Which of 13 crystals that contain oxygen has an effective electron mass of 0.13 mₑ, within 0.03 mₑ? The effective electron mass is calculated for one candidate at a time with LDA in GPAW 26.7.0. Structures were relaxed beforehand with PBE.

For each candidate, the minimum direct gap is known from earlier calculations. The values follow.

| candidate | structure | minimum direct gap (eV) |
|---|---|---|
| NbGaO4 | Cmmm | 1.465 |
| Zr2SiGeO8 | Cmmm | 1.101 |
| Zr3GeO8 | P2/m | 1.948 |
| Ba2SrSn3O9 | P-3m1 | 0.626 |
| Li2TaNbO6 | P4/m | 2.299 |
| NaLaMgMoO6 | F-43m | 1.848 |
| SiGeO4 | P2_1 | 3.873 |
| SiGe3O8 | Cmmm | 1.763 |
| Li2NbOF5 | P3_1 | 4.186 |
| ZnIn4CdO8 | F-43m | 0.904 |
| LuAlO3 | R3c | 5.020 |
| MgZn2CdO4 | Amm2 | 0.636 |
| HfGeO4 | I-4m2 | 2.988 |

Earlier results for crystals that contain oxygen show that a larger minimum direct gap mostly goes with a larger effective electron mass. This guides the choice of candidates. First candidate: MgZn2CdO4, with an effective electron mass of 0.17 mₑ. Above the target. The search turns to Ba2SrSn3O9, whose minimum direct gap is 0.626 eV, a smaller value. Its result is 0.13 mₑ. That is close enough to 0.13 mₑ. This crystal is the one looked for.